**Finding the biaxial strain in the (001) plane that gives MgSn5O6 (P4mm) a desired volume per atom**

Here the question is at which biaxial strain in the (001) plane the volume per atom of MgSn5O6 (P4mm) comes to 17.40 Å³ (within 0.03 Å³). Calculations with PBE+D3(BJ) in VASP 6.6.1 provide the answer. Runs are available at -0.8, 0, +0.8 and +1.6 % and at no other settings.

At -0.8 %, the starting point, the result is 17.20 Å³.

The value so far is too low. Since stretching a crystal usually gives it more volume, the next run moved to 0 %, which gave 17.34 Å³.

The result moved toward the target without reaching it, so the next run goes further, to +0.8 %. It yields 17.47 Å³.

We could not find a setting within the tolerance of the target. The neighbouring settings 0 % and +0.8 % give results on either side of 17.40 Å³, and 0 % is the closer one at 17.34 Å³. A linear estimate between them reaches the target near +0.37 %.